**Tuning the strain normal to the plane of Nb2AsC (P6_3/mmc) by biaxial strain in the (0001) plane**

The aim is to determine at which biaxial strain in the (0001) plane the strain normal to the plane of Nb2AsC (P6_3/mmc) reaches 2.416 %, within 0.200 %. This is addressed with calculations at the r2SCAN level in the unnamed plane-wave code. Calculations are available only at -2.4, -1.2, +1.2 and +2.4 %.

At +2.4 %, the starting point, the calculation gives −1.826 %.

The value obtained so far is too low. Since a crystal that is stretched in a plane usually gets thinner across it, the next setting is +1.2 %, which gives −0.941 %.

The last two results, joined by a straight line, point to about −3.4 %. The nearest available setting is used, at −2.4 %, and gives 2.340 %.

With this result inside the tolerance, the search is complete after three runs.

The runs described above are listed below in the order in which they were carried out.

```
strain (%),normal strain (%)
2.4,-1.826
1.2,-0.941
-2.4,2.340
```